SevenNet-0 calculations in SevenNet are used to find the biaxial strain in the (001) plane at which Ca2ScVO6 (I4/m) has a volume per atom of 11.68 Å³, to within 0.03 Å³. Runs are limited to -2, -1, 0, +1 and +2 %.

First run at 0 %: 11.84 Å³.

The last result is too high, and stretching a crystal usually gives it more volume. The next run therefore uses -2 % and gives 11.53 Å³.

A straight line through the last two runs reaches the target at about -1.0 %. Nearest available setting: -1 %, giving 11.68 Å³.

This is within the tolerance, so the search ends.